We searched among 9 crystals of space group I-42m that contain oxygen for one with an elastic constant C33 of 54.0 GPa, within 6.0 GPa, calculating the elastic constant C33 of one candidate at a time with MACE-MPA-0 in MACE. Earlier calculations had given the formation energy for every candidate. These values are collected in the following table.

| candidate | formation energy (eV/atom) |
|---|---|
| Be3HgO4 | −1.9895 |
| Zn2AgBO4 | −1.5727 |
| Cs3NbO8 | −1.5368 |
| Be3CdO4 | −2.2293 |
| Zr2HfNbO8 | −3.3006 |
| ZnBe3O4 | −2.4826 |
| ZrTiNb2O8 | −2.8930 |
| CaZn3O4 | −1.8974 |
| MgBe3O4 | −2.7632 |

Earlier data on crystals of space group I-42m that contain oxygen showed a higher formation energy mostly paired with a lower elastic constant C33. The next candidate was chosen with this in mind.

We began with Be3HgO4 and obtained 205.1 GPa.

The last value exceeded the target, so Cs3NbO8, with its higher formation energy of −1.5368 eV/atom, was calculated next, giving 52.2 GPa.

The value was close enough to 54.0 GPa, and the search stopped with this crystal.